Calculations with r2SCAN in the unnamed plane-wave code were run one candidate at a time to find which of 10 films with (110) faces had a density of states near the Fermi level of 0.301 states/eV per atom, within 0.020 states/eV per atom. Before the search began, we collected the mean nearest-neighbour distance of each candidate from earlier calculations, as shown in the table.

```
candidate      crystal structure                     film  mean nearest-neighbour distance (Å)
TiAlCu2(110)                P4mm                    6.2 Å                               2.4732
TaAl5Rh4(110)             P4/mmm                    8.3 Å                               2.5369
V2In(110)                 I4/mmm                   11.2 Å                               2.5177
Ti5Ru4W(110)              P4/mmm                    8.6 Å                               2.5925
MoSiGe(110)                 I4mm                    9.2 Å                               2.5517
IrRuSi2(110)              P4/mmm                   19.0 Å                               2.4788
AlNi(110)                      –  12 Å, Al at the surface                               2.4472
Al2Cu(110)          antifluorite                   16.4 Å                               2.4746
Ca(110)                      fcc                    7.8 Å                               3.8158
RuOsB4(110)                 Pmm2                    9.7 Å                               1.9032
```

For films with (110) faces, earlier results had shown that the mean nearest-neighbour distance and the density of states near the Fermi level mostly rose together, with a larger mean nearest-neighbour distance giving a higher density of states near the Fermi level. We relied on this when choosing. First, MoSiGe(110) was calculated, giving a density of states near the Fermi level of 0.477 states/eV per atom. With the result too high, we chose AlNi(110), whose mean nearest-neighbour distance of 2.4472 Å was smaller. Its calculation gave 0.461 states/eV per atom. The result was above the target, and we moved to a smaller mean nearest-neighbour distance with RuOsB4(110) (1.9032 Å), which gave 0.299 states/eV per atom. This was the crystal in question, found after three runs.